At which biaxial strain in the (100) plane does the band gap of BiI (C2/m) come to 1.02 eV, within 0.02 eV? This is determined by calculations with HSE06@PBE in GPAW. The crystal structures were relaxed with r2SCAN+D3(BJ) beforehand. The available settings are limited to 0, +1.2, +2.4 and +3.6 %, and no runs are possible in between.

A first run at 0 % gives a value of 1.17 eV. Setting +1.2 % was chosen next. The first run, at the end of the available range, had given a value above the target, which leaves only settings on one side. The run with +1.2 % gives 1.01 eV.

That meets the target of 1.02 eV within the set tolerance, so no further runs are needed. From the runs, the setting for exactly 1.02 eV is estimated by interpolation at about +1.12 %.